This section determines the share of Na replaced by Li required for NaH2N (Fddd) to reach a lattice parameter b of 8.441 Å within 0.070 Å. All runs were performed in UPET at the PET-OMAD-S level. Of all conceivable settings, runs are possible only at 0, 25, 50 and 100 %.

An initial calculation at 25 % resulted in 8.611 Å.

Being above the target, this value calls for a second run to show which way to go. At 50 %, 8.444 Å was obtained.

With 8.444 Å at 50 %, the target is met, and the search ends after two runs.